The question was which of 8 crystals of space group I4_1/amd that contain oxygen has a mean nearest-neighbour distance of 1.929 Å, within 0.020 Å. We calculated the mean nearest-neighbour distance for one candidate at a time with SevenNet-0+D3(BJ) in SevenNet 0.13.0. The mean atomic mass was already known for every candidate and is listed below.

```
candidate  mean atomic mass (u)
HfSiO4                       45
ZrO2                         41
H2O                           6
MgZnO2                       30
BaCu2O2                      59
ScPO4                        23
TiO2                         27
HfO2                         70
```

We used a trend from earlier results for crystals of space group I4_1/amd that contain oxygen: those with a higher mean atomic mass mostly have a larger mean nearest-neighbour distance.

We started with ZrO2, which gave 2.090 Å.

Too high. The next candidate, MgZnO2, had a lower mean atomic mass of 30 u and came out at 2.104 Å.

Against the rule of thumb, MgZnO2 took the result further from the target. The mean atomic mass alone did not decide it, and we continued. Since the result was too high, we chose ScPO4, with a lower mean atomic mass (23 u). Its result was 1.648 Å.

Joining the last two results by a straight line gave a mean atomic mass of about 27 u. We took TiO2, the nearest remaining candidate at 27 u, and got 1.941 Å.

It was within the tolerance, so this crystal was the one sought and the search stopped.